### Screening of crystals of space group R-3m for a target effective electron mass

Among 12 crystals of space group R-3m, the one with an effective electron mass of 0.20 mₑ, within 0.02 mₑ, is sought. The effective electron mass is calculated for one candidate at a time with r2SCAN in the unnamed plane-wave code. The band gap of each candidate, known from earlier calculations, is listed in the following table.

```
candidate   band gap (eV)
Sc3AlN4               0.6
Ba3Ta2O8              5.2
Ca3Ta2O8              4.8
LiBiO2                1.5
Ba2CuO2F              2.5
Sr3Nb2O8              5.0
Y4InN5                1.1
Mg3ZnGe2O8            3.2
Ge5SnN8               1.8
ZnCN2                 2.5
Sr3Ta2O8              4.9
LaY4N5                0.5
```

In earlier results for crystals of space group R-3m, the band gap and the effective electron mass mostly increase together. This relation, limited to crystals of space group R-3m, served as a guide in the search.

1. The search is started with Ca3Ta2O8, which gives 0.46 mₑ.
2. As the value exceeds the target, a candidate with a smaller band gap is chosen, namely Mg3ZnGe2O8 (3.2 eV), which yields 0.32 mₑ.
3. A straight line through the last two results places the target at a band gap of about 1.8 eV. Of the remaining candidates, Ge5SnN8 (1.8 eV) comes closest and gives 0.19 mₑ.

This crystal is thus the one sought, and no further candidates were calculated. In total, three runs were made.